Films that contain magnesium: selection by surface energy

Among 10 films that contain magnesium, a crystal with a surface energy of 1.32 J/m², to within 0.06 J/m², was sought. Candidates were calculated one after another with MACE-MPA-0+D3(BJ), using MACE. Earlier calculations had already provided the mean nearest-neighbour distance for each candidate, as shown below.

| candidate | crystal structure | film | mean nearest-neighbour distance (Å) |
|---|---|---|---|
| Mg3ZnO4(11-20) | R-3m | 7.5 Å | 2.0523 |
| MgZn5O6(10-10) | P31m | 4.9 Å | 1.9202 |
| YbMg2Sb2(0001) | P-3m1 | 14.8 Å | 2.8624 |
| MgSnO3(11-20) | R-3 | 7.9 Å | 2.0153 |
| LaMg2TaO6(11-20) | R-3 | 5.6 Å | 1.9520 |
| Sr2MgB2O6(100) | C2/m | 4.0 Å | 1.6560 |
| MgS(001) | rock salt | 15.7 Å | 2.5438 |
| MgGeN2(100) | Pna2_1 | 13.8 Å | 1.8907 |
| MgCdSe2(11-20) | R3m | 8.5 Å | 2.5547 |
| Mg3Zn2O5(110) | I4/mmm | 6.4 Å | 2.1132 |

The choice of candidates was guided by earlier results for films that contain magnesium, in which the surface energy was mostly lower where the mean nearest-neighbour distance was larger.

The search began with MgS(001), which gave a surface energy of 0.71 J/m².

The value lay below the target, so the search moved to a smaller mean nearest-neighbour distance. For Mg3Zn2O5(110), with 2.1132 Å, the calculation gave 1.17 J/m².

By a linear estimate from the two latest results, the target corresponds to a mean nearest-neighbour distance of about 1.9728 Å. The closest remaining candidate, LaMg2TaO6(11-20) at 1.9520 Å, yielded 1.13 J/m².

Against the expected tendency, LaMg2TaO6(11-20) gave a value further from the target, so the mean nearest-neighbour distance could not account for everything. Being too low, the result led to the choice of MgGeN2(100), a crystal with a smaller mean nearest-neighbour distance of 1.8907 Å, which yielded 2.11 J/m².

Being too high, the result led to the choice of MgZn5O6(10-10), a crystal with a larger mean nearest-neighbour distance of 1.9202 Å, which yielded 1.27 J/m².

The value agreed with the target of 1.32 J/m², so this crystal was taken as the one sought.